Among 13 crystals that contain arsenic, we search for one whose density equals 10.74 g/cm³ to within 0.09 g/cm³. Each candidate is calculated in turn with PBE in VASP 6.6.1.

For every candidate, the mean atomic mass is known in advance and is given in the following table.

| candidate | mean atomic mass (u) |
|---|---|
| CdGeAs2 (I-42d) | 83.7 |
| VAs3 (Pm-3n) | 68.9 |
| ScAl2As3 (P-4m2) | 53.9 |
| Sc2AlAs3 (P4/mmm) | 56.9 |
| Ga3Sb2As (P3m1) | 87.9 |
| AlAs2 (Fmmm) | 58.9 |
| Ta3As4 (Im-3m) | 120.4 |
| AsSe4 (P-43m) | 78.2 |
| GaAs4 (Im-3m) | 73.9 |
| AlGa2As3 (I-4m2) | 65.2 |
| ZrAs3 (Cu3Au type) | 79.0 |
| ScAl2Sb2As (P6/mmm) | 69.6 |
| InSb2As3 (P4/mmm) | 97.2 |

The choice of candidates is guided by earlier results for crystals that contain arsenic, in which a higher mean atomic mass usually came with a higher density.

Starting with ScAl2As3, we obtain a density of 4.74 g/cm³.

That falls short of the target, which points to a higher mean atomic mass. The next candidate is Ta3As4 (120.4 u), and it yields 10.75 g/cm³.

That crystal meets the target within the tolerance, so the search concludes here, having taken two runs.